Searching over biaxial strain in the (0001) plane for a target volume per atom in PtO2 (CdI2 type)

Using PBE+D3(BJ) in GPAW, I searched for the biaxial strain in the (0001) plane that brings the volume per atom of PtO2 (CdI2 type) to 11.835 Å³, within 0.020 Å³. The settings are limited to 0, +1.2, +2.4 and +3.6 %, so any run has to use one of them.

At +1.2 %, the first run gave 11.947 Å³. At this point the result was too high. It is known that stretching a crystal usually gives it more volume, and that told me which side to search on. The next setting was 0 %, with a result of 11.832 Å³. Since this lies within the tolerance, no further runs were needed. The search took two runs in total. Between the runs, an interpolation puts the exact value of 11.835 Å³ at about +0.03 %.